Using PBEsol in GPAW, I looked for the pressure that brings the mean nearest-neighbour distance of AlInAs2 (R3m) to 2.420 Å, to within 0.004 Å. I should say that runs are possible at 0, 2, 4 and 8 GPa and at nothing in between.

The first setting tried was 4 GPa, and it gave 2.455 Å. Up to now the value is too high. It is known that pressure usually brings the atoms closer together. Following that, the search moves on to 8 GPa, where the result is 2.419 Å. This result is close enough to 2.420 Å, so no further runs are needed. The search took two runs in total. Between the runs, an interpolation puts exactly 2.420 Å at about 7.89 GPa.